Matching a target elastic constant C11 within crystals of space group Pm-3n

We search 12 crystals of space group Pm-3n for an elastic constant C11 of 317.6 GPa within 9.0 GPa, computing one candidate at a time with PET-OMAD-S in UPET.

For each candidate we already know the volume per atom from previous calculations, as the table shows.

```json
[
  {"candidate": "MgNb3", "volume per atom (Å³)": 17.7},
  {"candidate": "Nb3Rh", "volume per atom (Å³)": 16.7},
  {"candidate": "Cr3Sn", "volume per atom (Å³)": 13.2},
  {"candidate": "V3Ge", "volume per atom (Å³)": 13.0},
  {"candidate": "Ti3Pt", "volume per atom (Å³)": 15.4},
  {"candidate": "V3Sb", "volume per atom (Å³)": 14.4},
  {"candidate": "W3Si", "volume per atom (Å³)": 14.7},
  {"candidate": "Al3Pt", "volume per atom (Å³)": 15.1},
  {"candidate": "Ta3Pb", "volume per atom (Å³)": 18.6},
  {"candidate": "Ta3Ge", "volume per atom (Å³)": 16.7},
  {"candidate": "V3Ir", "volume per atom (Å³)": 13.2},
  {"candidate": "Zr3Al", "volume per atom (Å³)": 20.5}
]
```

The choice follows a trend from earlier results for crystals of space group Pm-3n. Where the volume per atom is larger, the elastic constant C11 is mostly lower. First you compute Zr3Al and get 175.0 GPa. To raise the value, you take Nb3Rh, with a smaller volume per atom (16.7 Å³), and obtain 320.3 GPa. That matches the target of 317.6 GPa, and the search ends after two runs.